### Biaxial strain in the (001) plane as a handle on the density of In3Ru (P4_2/mnm)

At which biaxial strain in the (001) plane does the density of In3Ru (P4_2/mnm) reach 8.033 g/cm³, to within 0.010 g/cm³? We answer this with r2SCAN calculations in VASP 6.6.1. We can run the calculations at 0, +1.2, +2.4 and +3.6 %, and at no other settings.

Starting at 0 %, we get 8.195 g/cm³. So far the result is too high, and stretching a crystal usually lowers its density. That points to +2.4 % as the next setting. It gives 8.035 g/cm³. The result lies within the tolerance, and the search is done after two runs.